Calculations with UPET, using PET-OMat-S+D3(BJ), are performed candidate by candidate in order to find which of 16 point defects in crystals that contain nitrogen has a substitution energy of 2.0 eV, within 0.3 eV.

From earlier work, the change in volume per atom is available for each of the candidates, and is collected in the following table.

\begin{tabular}{lrrr}
\hline
candidate & crystal structure & defect & change in volume (\%) \\
\hline
YScInN3 & P3m1 & Ga-doped, cell of 24 atoms & -1.90 \\
Al2GaN3 & Cm & Pb-doped, cell of 36 atoms & 3.11 \\
YAl2N3 & P-3m1 & Zr-doped, cell of 24 atoms & 3.66 \\
AlN & P6\_3/mmc & Mg-doped, cell of 32 atoms & 1.38 \\
ScAlIn2N4 & P-42m & Si-doped, cell of 32 atoms & -1.09 \\
AlGaInN3 & Imm2 & Cd-doped, cell of 30 atoms & 0.40 \\
ZrWN2 & P-6 & Hf-doped, cell of 36 atoms & -0.11 \\
NbZn2BiN4 & Pm & Pb-doped, −0.75\% biaxial strain in the (010) plane, cell of 32 atoms & -0.11 \\
In5BP2N4 & P3m1 & Si-doped, cell of 36 atoms & -2.27 \\
SiGe3N4O2 & P1 & C-doped, cell of 30 atoms & 0.97 \\
Ge2SiN4 & P1 & Al-doped, cell of 28 atoms & 0.11 \\
Ge3N4 & Fd-3m & Si-doped, cell of 28 atoms & -1.57 \\
ScAlGa2N4 & Pm & Pb-doped, cell of 32 atoms & 1.55 \\
Si2Ge3SnN8 & R3m & Al-doped, cell of 28 atoms & 1.24 \\
Ba3SrH6Se12N2 & P-6 & P-doped, cell of 24 atoms & -0.40 \\
BeSiN2 & Pna2\_1 & Se-doped, cell of 64 atoms & 2.29 \\
\hline
\end{tabular}

The choice is guided by earlier results for point defects in crystals that contain nitrogen, in which the substitution energy is mostly higher where the change in volume per atom is larger.

Starting with Pb-doped NbZn2BiN4, one obtains a substitution energy of 0.3 eV.

This is too low, so a crystal with a larger change in volume per atom is taken next: C-doped SiGe3N4O2, whose change in volume per atom is 0.97 %. It gives 3.1 eV.

A linear estimate places the target at a change in volume per atom of about 0.55 %, and the remaining candidate nearest to it is Cd-doped AlGaInN3, whose change in volume per atom is 0.40 %. Its result is 1.8 eV.

As the value lies within the tolerance of the target, this crystal is the one sought, found after three runs.